**Search over biaxial strain in the (100) plane for a given volume per atom of B3BiO6 (C2)**

This part of the data set records a search for the biaxial strain in the (100) plane that brings the volume per atom of B3BiO6 (C2) to 12.694 Å³, to within 0.020 Å³, using calculations with PBE in GPAW. Because runs are possible only at 0, +0.75, +1.5 and +2.25 %, any setting outside this list lies beyond what the data set can address.

The search begins at 0 %, where the result is 12.320 Å³.

The value so far was too low, and since stretching a crystal usually gives it more volume, the search moved to +1.5 %, which gave 12.576 Å³.

From a straight line through the previous two points, the target should lie at about +2.19 %. The run at +2.25 %, the closest setting available, returns 12.705 Å³.

The result falls within the tolerance around the target 12.694 Å³, which ended the search after three runs.